We searched 14 crystals of space group R-3c for a band gap of 3.614 eV within 0.100 eV, running HSE06@PBE in GPAW on one candidate at a time. The structures had been relaxed beforehand with PBEsol. The table gives the mean atomic mass of each candidate, known in advance.

| candidate | mean atomic mass (u) |
|---|---|
| YAlO3 | 33 |
| GaBiO3 | 65 |
| Ga2O3 | 37 |
| Al2Se3 | 58 |
| AlBiO3 | 57 |
| CdCO3 | 34 |
| LiTaO3 | 47 |
| Ba3LiRuO6 | 56 |
| ZnGeO3 | 37 |
| LiAsO3 | 26 |
| AlGaS3 | 39 |
| Ca4PdS6 | 42 |
| Bi2O3 | 93 |
| ZnCO3 | 25 |

Among crystals of space group R-3c, earlier results had shown that the band gap was mostly smaller where the mean atomic mass was higher. We used this to pick candidates.

First, YAlO3 was calculated and gave 7.050 eV. This was too high, so the next candidate had a higher mean atomic mass: GaBiO3, at 65 u. It gave 3.682 eV. The target of 3.614 eV was met by GaBiO3, which gave 3.682 eV.